The task is to find the biaxial strain in the (0001) plane at which the volume per atom of NbW3SeS7 (P3m1) reaches 18.131 Å³, within 0.050 Å³. Each run is an r2SCAN+D3(BJ) calculation in VASP. The set of permitted settings is limited to -1.5, -0.75, 0, +0.75 and +1.5 %.

A first calculation at 0 % gives 18.543 Å³. −0.75 % is chosen next because the value is too high and stretching a crystal usually gives it more volume. The calculation returns 18.333 Å³. From the last two runs, a linear estimate places the target at about −1.47 %. At −1.5 %, the nearest setting available, the result is 18.103 Å³. With this result inside the tolerance, the workflow finishes after three runs.